# Protocol: the pressure needed for a target density of Sn3Pb5Se8 (P2/m)

The question is at which pressure the density of Sn3Pb5Se8 (P2/m) reaches 8.33 g/cm³, within 0.04 g/cm³. I answer it with PBEsol calculations in VASP. The protocol allows runs at 0, 1.5, 3 and 6 GPa and at no other settings.

My first calculation is at 0 GPa, with a result of 7.61 g/cm³. So far the value is too low. It is known that pressure raises the density. I therefore choose 3 GPa as the next setting and obtain 8.00 g/cm³.

The linear estimate from the last two runs is about 5.5 GPa. The closest setting is 6 GPa. It gives 8.34 g/cm³. This is within the tolerance, so I stop here.